Among 12 films with (11-20) faces, which reaches an ionisation energy of 5.212 eV to within 0.040 eV? GPAW calculations with PBEsol, one candidate at a time, will tell. The band gap of each candidate is known from earlier calculations:

```
candidate,crystal structure,film,band gap (eV)
AlInAs2(11-20),R3m,4.2 Å,1.668
HgZnTe2(11-20),P3m1,4.4 Å,2.124
ZnCdO2(11-20),P3m1,8.4 Å,0.743
MgCdSe2(11-20),R-3m,3.9 Å,1.238
Na4HgP2(11-20),R-3m,9.9 Å,0.810
MnZnTe2(11-20),R3m,8.7 Å,0.179
AlGaInAs3(11-20),P3m1,6.2 Å,0.289
AlIn3N4(11-20),P3m1,5.1 Å,0.469
AlInSbP(11-20),R3m,4.2 Å,1.647
Mg2BrCl3(11-20),P-6m2,8.6 Å,3.133
In2PN(11-20),P3m1,5.7 Å,0.598
NaBiTe2(11-20),R3m,7.9 Å,0.958
```

In earlier results for films with (11-20) faces, band gaps and ionisation energies mostly rise together: a larger band gap, a higher ionisation energy. The selection follows this trend. AlGaInAs3(11-20) comes first and gives 5.137 eV. The value falls short of the target, so the next candidate has a larger band gap. AlIn3N4(11-20), at 0.469 eV, gives 5.186 eV. The crystal fits the target 5.212 eV. The search is finished.